This section determines the pressure at which the mean nearest-neighbour distance of AlCdS2Cl (P2/m) reaches 2.4082 Å, within 0.0020 Å. The question is answered by calculations with r2SCAN in GPAW 26.7.0. Results can be obtained at 0, 1.5, 3 and 4.5 GPa, and at no other settings.

The starting point is 0 GPa, which gives 2.4439 Å. It is known that pressure usually brings the atoms closer together. As the value at this stage is too high, the search proceeds to 1.5 GPa, which gives 2.4301 Å. A straight line fitted to the last two values meets the target at approximately 3.9 GPa. The run at 4.5 GPa, the setting closest to this estimate, returns 2.4071 Å. This result meets the target of 2.4082 Å: at 4.5 GPa, the value is 2.4071 Å. The search required three runs in total.

The following table summarizes all runs in the order in which they were performed.

| pressure (GPa) | mean nearest-neighbour distance (Å) |
|---|---|
| 0 | 2.4439 |
| 1.5 | 2.4301 |
| 4.5 | 2.4071 |